Calculations with PBEsol in VASP determine the pressure at which SnPb3S4 (Cmmm) has a change in volume per atom of -4.71 %, to within 0.30 %. The available settings are limited to 1.5, 3, 4.5 and 6 GPa.

At 6 GPa the result is -8.16 %.

The first run used the setting at one end of the range, and its value came out too low. That leaves only the settings on one side, so 3 GPa is tried next. It gives -4.60 %. This meets the target of -4.71 % within tolerance, so no further runs are needed.